The question for MgPbS2 (R3m) is at which pressure its volume per atom reaches 23.98 Å³, within 0.20 Å³. We answer it with LDA calculations in VASP. For this study, runs are limited to 0, 2, 4, 6 and 8 GPa, with nothing in between.

Starting point: 2 GPa, which gives 25.80 Å³. So far the result is too high. We know that pressure lowers the volume per atom, so that points to 6 GPa as the next setting. It gives 24.03 Å³. That is inside the tolerance, so the search stops here after two runs.